# Selection of crystals of space group Imma by mean nearest-neighbour distance

Which of 13 crystals of space group Imma has a mean nearest-neighbour distance of 1.9711 Å, within 0.0400 Å? The mean nearest-neighbour distance is calculated for one candidate at a time with PET-OMat-S in UPET 0.3.1. For all candidates, the mean atomic mass is known in advance. It is listed here.

| candidate | mean atomic mass (u) |
|---|---|
| YAl4 | 39 |
| ZnSiH6 | 12 |
| CoIrW | 145 |
| Mn2ZnO4 | 34 |
| RuW | 142 |
| ZnSnO2 | 54 |
| MnRu | 78 |
| ZnGeH6 | 18 |
| GdFePt | 136 |
| ZnSnH6 | 24 |
| FeNiB2 | 34 |
| Si4C | 25 |
| TiCoCu | 57 |

For crystals of space group Imma, the mean atomic mass and the mean nearest-neighbour distance mostly rise together. Earlier results show this. The choice of the next candidate follows it.

1. The first candidate is GdFePt. Its mean nearest-neighbour distance comes out at 2.7575 Å.
2. Too high. YAl4 is chosen next for its lower mean atomic mass of 39 u. The result is 2.7739 Å.
3. The run for YAl4 went the wrong way. The mean atomic mass evidently does not settle the outcome by itself. Since the value is too high, ZnSiH6 is chosen next for its lower mean atomic mass, 12 u. It gives 1.6195 Å.
4. A linear estimate from the last two results gives a mean atomic mass of about 20 u. The closest remaining candidate is ZnGeH6, at 18 u. The result is 1.6868 Å.
5. Below the target. The search turns to Mn2ZnO4, whose mean atomic mass is 34 u, a higher value. Its result is 1.9874 Å.

This crystal is the match. The search took five runs.